Calculations with rev-vdW-DF2 in VASP serve to locate the pressure at which MoTe2 (P6_3/mmc) reaches a volume per atom of 24.445 Å³, within 0.040 Å³. The available settings were limited to 0, 0.5, 1 and 1.5 GPa.

With the setting at 0 GPa, the first result is 25.350 Å³. It is known that pressure lowers the volume per atom. With the current value too high, this points to 0.5 GPa, and the result there is 25.019 Å³. A straight line through the last two runs reaches the target at about 1.37 GPa. The nearest available setting is 1.5 GPa, which gives 24.468 Å³. With this value inside the tolerance, the search stops after three runs.

For reference, each run described above appears in the following table, in order of execution.

| pressure (GPa) | volume per atom (Å³) |
|---|---|
| 0 | 25.350 |
| 0.5 | 25.019 |
| 1.5 | 24.468 |